### Finding the pressure that gives Sr2ZnPdSi6 (Cm) a prescribed density

The density of Sr2ZnPdSi6 (Cm) is to be brought to 5.2 g/cm³, with a tolerance of 0.1 g/cm³, by varying the pressure. All values are obtained from PET-OMat-S calculations in UPET. Calculations can be carried out at the following settings only: 0, 5, 10, 15 and 20 GPa.

A first run is made at 0 GPa, and a value of 4.5 g/cm³ is obtained. The next setting is fixed by the observation that pressure raises the density. As the present value is too low, the run is made at 5 GPa. It gives 4.7 g/cm³.

The change was in the right direction but too small. A run at 10 GPa, further along, yields 5.0 g/cm³. A straight line through the last two runs reaches the target at about 13.3 GPa. The nearest available setting is 15 GPa, which gives 5.2 g/cm³. This value is accepted, as it lies within the tolerance of the target.